Among 8 crystals with the fluorite structure that contain oxygen, one with a formation energy of -4.0250 eV/atom within 0.1000 eV/atom is sought. PBEsol calculations in the unnamed plane-wave code treat one candidate at a time. Known mean nearest-neighbour distance of the candidates, from earlier calculations:

```json
[
  {"candidate": "HfO2", "mean nearest-neighbour distance (Å)": 2.18},
  {"candidate": "RuO2", "mean nearest-neighbour distance (Å)": 2.07},
  {"candidate": "TiO2", "mean nearest-neighbour distance (Å)": 2.07},
  {"candidate": "SnO2", "mean nearest-neighbour distance (Å)": 2.20},
  {"candidate": "IrO2", "mean nearest-neighbour distance (Å)": 2.12},
  {"candidate": "NbO2", "mean nearest-neighbour distance (Å)": 2.14},
  {"candidate": "ThO2", "mean nearest-neighbour distance (Å)": 2.41},
  {"candidate": "ZrO2", "mean nearest-neighbour distance (Å)": 2.19}
]
```

Among crystals with the fluorite structure that contain oxygen, a larger mean nearest-neighbour distance has mostly gone with a lower formation energy in earlier results. The choice of the next candidate relies on this, within crystals with the fluorite structure that contain oxygen only.

1. NbO2 comes first and gives -2.4122 eV/atom.
2. The result exceeds the target. Next is SnO2, whose mean nearest-neighbour distance is larger at 2.20 Å, and it gives -1.5139 eV/atom.
3. With SnO2, the result moved the wrong way despite its mean nearest-neighbour distance. Other factors play a part, and the search goes on. The next candidate, ThO2, has a larger mean nearest-neighbour distance of 2.41 Å and gives -3.9690 eV/atom.

This matches the target of -4.0250 eV/atom within the tolerance, so the crystal is the one looked for.